Screening crystals of three elements for a target minimum direct gap

Which of 17 crystals of three elements has a minimum direct gap of 3.834 eV, within 0.100 eV? To find out, the minimum direct gap is calculated with AM05 in Quantum ESPRESSO, one candidate at a time. For every candidate, the formation energy is known from previous calculations, as the following table shows.

```
candidate                  formation energy (eV/atom)
Al4As3P (P3m1)                                −0.4191
TiCO4 (F-43m)                                 −1.9870
ScTaO4 (I-4m2)                                −3.1471
YPS4 (I-4)                                    −0.8561
HfGeO4 (P-42_1m)                              −2.4542
CsNbO3 (P4mm)                                 −2.4217
ZrCoAs (half-Heusler)                         −0.8990
CaP2C (R-3m)                                   0.0223
ZrSiC2 (P6_3mc)                                0.0416
HfSi5N8 (F-43m)                               −1.0053
KNbO3 (P4mm)                                  −2.4897
YScO3 (R32)                                   −3.4819
Rb2PtC2 (P-3m1)                                0.0000
YTaO4 (I-4m2)                                 −3.1585
LiNbO3 (cubic perovskite)                     −2.3864
LaYO3 (P3m1)                                  −3.4160
LaAlO3 (P3m1)                                 −2.6966
```

The choice is guided by a trend seen in earlier results for crystals of three elements: those with a higher formation energy mostly have a smaller minimum direct gap.

For HfSi5N8, the first crystal tried, the result is 3.363 eV. Since the value is below the target, the search moves to a crystal with a lower formation energy, namely TiCO4 (−1.9870 eV/atom), which gives 3.849 eV. That is within the tolerance, so this crystal is the one the search was looking for, found after two runs.